Goal: a minimum direct gap of 2.457 eV for SrSe (rock salt), within 0.010 eV, by tuning the shear strain between [001] and [110]. Calculations: LDA in VASP. I can only run the calculations at 0, +2.25, +4.5 and +6.75 %.

Run 1 at +6.75 %: 2.321 eV.

My starting point was already at the end of the range, and the result there was too low. That leaves only one direction to go, so the next run was +2.25 %, which gave 2.433 eV.

The last step went the right way but not far enough, so I went further, to 0 %. It gives 2.482 eV.

I found no setting that works. Between the adjacent settings 0 % and +2.25 % the result passes through 2.457 eV, but neither run is within tolerance. The nearer one is +2.25 % at 2.433 eV. Drawing a straight line between the two results, I would expect the target at roughly +1.1 %.

The table below collects the runs from this entry in the order I ran them.

| strain (%) | minimum direct gap (eV) |
|---|---|
| 6.75 | 2.321 |
| 2.25 | 2.433 |
| 0 | 2.482 |